# Crystals that contain palladium: selecting by elastic constant C33

We search 12 crystals that contain palladium for an elastic constant C33 of 143 GPa, within 10 GPa. The calculations use SevenNet-l3i5 in SevenNet 0.13.0. One candidate is done at a time. From earlier calculations, the volume per atom is known for every candidate. It is listed below.

```
candidate    structure  volume per atom (Å³)
Pd4Si3Ge            R3                 14.76
CoNi6Pd         P4/mmm                 11.43
Pd5SiPb            R3m                 17.03
AlGaCoPd          P4mm                 13.40
Mg3Ni8Pd         P-4m2                 12.99
Co12PdIr3        P-6m2                 12.17
Ni2Pd            P-6m2                 12.55
AuPdSn4         P4/mmm                 24.91
Pd3Bi2Te2         R-3m                 22.93
Zr3Al3PdIr2      P-62m                 17.64
Fe2Pd3Pt3         P4mm                 14.88
BaPd2AsP          P4mm                 22.43
```

Earlier results for crystals that contain palladium show a trend. Those with a larger volume per atom mostly have a lower elastic constant C33. This guides the choice. Pd5SiPb is calculated first. It gives 163 GPa. Since the result is too high, the next candidate has a larger volume per atom. This is Zr3Al3PdIr2, with 17.64 Å³. Its result: 144 GPa. This meets the target: Zr3Al3PdIr2, with 144 GPa. It took two runs.